### The biaxial strain in the (10-10) plane at which Al10WMo (P312) reaches a chosen in-plane stress

The in-plane stress of Al10WMo (P312) depends on the biaxial strain in the (10-10) plane, and the task is to find the setting at which it equals -2.84 GPa within 0.60 GPa. All calculations use PBE in VASP. For this question, the available settings are -2, -1, +1 and +2 %. Runs at any setting in between cannot be made.

Starting at +2 %, the calculation returns 5.23 GPa.

So far the value is too high. Since more stretching needs more tensile stress, the next setting should lie on the side that corrects this, and -1 % was chosen. It gave -2.89 GPa.

The value now agrees with the target of -2.84 GPa within the tolerance, and the search is complete after two runs.

A closer estimate follows from interpolating between the runs, which gives about -0.98 % for exactly -2.84 GPa.